We search 13 crystals that contain lithium for a volume per atom of 12.7 Å³ within 0.5 Å³, running LDA in VASP on one candidate after another.

The following table gives the mean atomic mass of every candidate.

| candidate | structure | mean atomic mass (u) |
|---|---|---|
| Li2Pd | P6/mmm | 40 |
| Li3SCl | Pm-3m | 18 |
| CsLiMoO4 | F-43m | 43 |
| LiV | CsCl type | 29 |
| SrLi2SnS4 | I-42m | 44 |
| LiGa3 | Cu3Au type | 54 |
| LiMg | Cmmm | 16 |
| LiY | P4/mmm | 48 |
| LiAg | CsCl type | 57 |
| LiHF2 | C2/m | 11 |
| LiNbO3 | cubic perovskite | 30 |
| Li2Hg | antifluorite | 71 |
| LiH | CsCl type | 4 |

Earlier results show a trend within crystals that contain lithium. A higher mean atomic mass mostly comes with a larger volume per atom, which points to the next candidate. The first calculation, for LiH, returns a volume per atom of 7.3 Å³. Too low. The next choice is LiV, with a higher mean atomic mass of 29 u, and it returns 12.1 Å³. Fitting a straight line to the last two points gives a mean atomic mass of roughly 32 u. Of the remaining crystals, LiNbO3 comes closest at 30 u. It yields 11.8 Å³. LiNbO3 breaks the rule of thumb and moves the value away from the target. Other factors besides mean atomic mass clearly matter, so the search proceeds. To raise the value, we pick a crystal with a higher mean atomic mass, Li2Pd at 40 u. It gives 12.9 Å³. This crystal meets the target of 12.7 Å³, so the search ends after four runs.